The aim here is to find the biaxial strain in the (010) plane at which the band gap of AlGa4In3As8 (Pm) reaches 3.11 eV within 0.02 eV, using CAM-B3LYP calculations in VASP 6.6.1. The crystal structures used here had been relaxed beforehand with r2SCAN. Runs are available at -1, 0, +1 and +2 % and at no other settings, which means the setting in question can only be one of these.

Starting at 0 %, the calculation gives 2.99 eV. The result falls short of the target, and a second point is needed to tell which way to move. At +2 %, the value is 2.67 eV. A straight line through the last two runs reaches the target at about -0.7 %, so the nearest available setting, -1 %, is taken next and gives 3.12 eV. This satisfies the tolerance, and the search is complete.